Zn2PbBi (Pm), Fermi velocity. Want 9.442 ×10⁵ m/s, within 0.004 ×10⁵ m/s. Will scan strain along [001] under uniaxial stress. PBEsol+D3 calculations in GPAW. Note on geometry. Relaxed earlier with PBE, a different method. We can compute at -1.6, -0.8, 0, +0.8 and +1.6 % and at no other settings.

Started at 0 %. Result: 9.419 ×10⁵ m/s. Under the target. A second setting is needed, -1.6 %. Result is 9.464 ×10⁵ m/s.

A line through the last two points hits the target near -0.82 %. Closest option is -0.8 %. Got 9.445 ×10⁵ m/s. This meets the target of 9.442 ×10⁵ m/s. Done after three runs.